### Tuning the share of Sc replaced by Y to reach a chosen lattice parameter b in Sc2O3 (Pnma)

Which share of Sc replaced by Y brings the lattice parameter b of Sc2O3 (Pnma) to 3.115 Å? We accept anything within 0.010 Å. To find out, we run HSE06 in the unnamed code. The catch is that runs exist for 0, 25, 50, 87.5 and 100 % and for nothing in between.

The first run is at 50 %. It gives 3.155 Å. Too high. With only one point, the direction is unclear. A second run at 100 % gives 3.306 Å.

From a straight line through the last two runs, the target sits at roughly 37 %. Running at 25 %, the closest option, gives 3.115 Å. This is close enough to 3.115 Å. We are done, after three runs.